The task was to find, among 12 crystals that contain phosphorus, one whose minimum direct gap was 1.965 eV within 0.100 eV. Candidates were calculated one at a time with HSE06 in VASP. All structures had first been relaxed with r2SCAN. For guidance, the mean atomic mass was already available for every candidate, as listed.

| candidate | structure | mean atomic mass (u) |
|---|---|---|
| BaMg2P2 | I4/mmm | 49.58 |
| Li3PO4 | Pnma | 14.47 |
| Al4SbAs2P | P-42m | 51.31 |
| Al4InSb4P | I-4 | 74.08 |
| AlTlAsP | P3m1 | 84.31 |
| AlSiP | P3m1 | 28.68 |
| GaInSbP | Pmm2 | 84.32 |
| BaPbPBr | Pmm2 | 113.85 |
| AlGa2P3 | P3m1 | 43.23 |
| AlInAsP | P3m1 | 61.92 |
| Al3B2As3P2 | R3m | 38.93 |
| Cd4P6ICl | C2 | 66.49 |

Earlier results for crystals that contain phosphorus showed that those with a higher mean atomic mass mostly had a smaller minimum direct gap, and this guided the choice.

The minimum direct gap of AlTlAsP, the first candidate, was 0.396 eV. Since the result was too low, we chose AlInAsP, with a lower mean atomic mass of 61.92 u. It gave 1.594 eV. Following a straight line through the last two points to a mean atomic mass of about 54.99 u, we chose Al4SbAs2P (51.31 u). The result was 1.242 eV. Al4SbAs2P did not follow the rule of thumb, and its result moved away from the target. The mean atomic mass was clearly not all that mattered, and we kept going. Since the result was too low, we chose AlGa2P3, with a lower mean atomic mass of 43.23 u. It gave 2.891 eV. From a straight line through the two latest results, the target lay near a mean atomic mass of 47.77 u. We took BaMg2P2, at 49.58 u, and obtained 1.962 eV. This was the crystal being looked for, and the search ended there.